### Finding the biaxial strain in the (001) plane that gives HfTi3Si4 (Pm) a chosen volume per atom

In this part I wanted to find out at which biaxial strain in the (001) plane the volume per atom of HfTi3Si4 (Pm) reaches 14.85 Å³, within 0.03 Å³. To answer this I ran calculations with PBEsol in the unnamed plane-wave code. Runs were possible only at -2, -1, 0, +1 and +2 %, so I had to choose from these values.

My first run, at 0 %, gave 15.09 Å³. The value so far was too high. Since stretching a crystal usually gives it more volume, I moved to -2 %, which gave 14.76 Å³.

From a linear estimate based on the last two runs, the target should be at about -1.5 %. I ran the closest available setting, -1 %, and got 14.92 Å³. Neither -2 % nor -1 % gives a result within the tolerance of the target, although the target of 14.85 Å³ lies between their results and the two settings are neighbours. The best I could get was 14.92 Å³ with -1 %. A straight line between the two results reaches the target at roughly -1.4 %.

For reference, the table gives each of these runs in the sequence I ran them.

```
strain (%)  volume per atom (Å³)
0                          15.09
-2                         14.76
-1                         14.92
```